At which pressure does the density of Zn2CdSnO4 (Imm2) come to 6.215 g/cm³, within 0.070 g/cm³? The question is addressed by calculations with PBE+D3(BJ), carried out in VASP. Runs can be carried out at 0, 2.5, 5 and 7.5 GPa, and at no other settings.

The first run, at 0 GPa, gives 5.611 g/cm³. Given that pressure raises the density, and that the present value is too low, the setting 5 GPa follows. Its result is 6.392 g/cm³.

The runs at 0 GPa and 5 GPa fall on either side of the target. A run at 2.5 GPa, between them, gives 6.054 g/cm³. The target 6.215 g/cm³ falls between the results for 2.5 GPa and 5 GPa, which are adjacent settings. Both miss the tolerance. Closest: 2.5 GPa, at 6.054 g/cm³. A straight line between the two results crosses the target near 3.7 GPa.